### TiB (Pnma): share of Ti replaced by Hf needed for a given lattice parameter b

Target: a lattice parameter b of 3.066 Å (within 0.002 Å) for TiB (Pnma). The share of Ti replaced by Hf is varied and each setting is calculated with MACE-MPA-0 in MACE 0.3.16. The entries for this crystal cover 0, 6.25, 12.5 and 25 % and no other settings.

The search begins at 12.5 % with a result of 3.082 Å. The value is above the target. With one point the direction is unknown, so the next run is at 6.25 %, giving 3.072 Å.

A straight line through the last two runs reaches the target at about 2.5 %. The nearest available setting, 0 %, gives 3.063 Å. Between the neighbouring settings 0 % and 6.25 %, the result crosses the target of 3.066 Å, but both values miss the tolerance. Closest is 0 %, giving 3.063 Å. A straight line through the two results meets the target at roughly 2.1 %.